The aim is to find which of 12 crystals that contain caesium has a maximum zone-centre phonon frequency without LO shift of 380.43 cm⁻¹, to within 10.00 cm⁻¹. The maximum zone-centre phonon frequency without LO shift is calculated for one candidate at a time with PBEsol in VASP.

The mean atomic mass of each candidate is already known and is listed below.

| candidate | structure | mean atomic mass (u) |
|---|---|---|
| CsLiS | P4/nmm | 57.3 |
| CsBiF4 | R-3m | 69.6 |
| Cs2Pb2Br5Cl | Fmm2 | 111.5 |
| Cs2AgAsCl6 | Fm-3m | 66.1 |
| CsCdBr3 | cubic perovskite | 97.0 |
| CsSr2AsI2 | P-6m2 | 106.1 |
| CsClO3 | P2_1/m | 43.3 |
| Cs2Ge2Br3Cl3 | Cm | 75.7 |
| Cs2WCl6 | Fm-3m | 73.6 |
| Cs5NaSe3 | P-62m | 102.7 |
| CsRbBr2 | P-3m1 | 94.5 |
| CsMg4AsN2 | P4/mmm | 41.6 |

Among crystals that contain caesium, a higher mean atomic mass has mostly gone with a lower maximum zone-centre phonon frequency without LO shift in earlier results. The search uses this to pick the next candidate.

First, Cs2Pb2Br5Cl is calculated: 185.51 cm⁻¹. This is too low, so a crystal with a lower mean atomic mass is tried next: CsRbBr2, whose mean atomic mass is 94.5 u. It gives 89.56 cm⁻¹. CsRbBr2 goes against the expected trend, moving the result away from the target. Other factors besides the mean atomic mass must matter. As the result is too low, the search moves to a lower mean atomic mass, choosing Cs2AgAsCl6 (66.1 u). This gives 267.48 cm⁻¹. On a linear estimate, the target corresponds to a mean atomic mass near 48.1 u. Among the remaining crystals CsClO3 is closest, at 43.3 u, and its result is 928.43 cm⁻¹. A straight line through the last two results puts the target at a mean atomic mass of about 62.2 u. Of the candidates left, CsLiS comes nearest (57.3 u), and it gives 382.27 cm⁻¹. This is the crystal being sought, so the search ends here.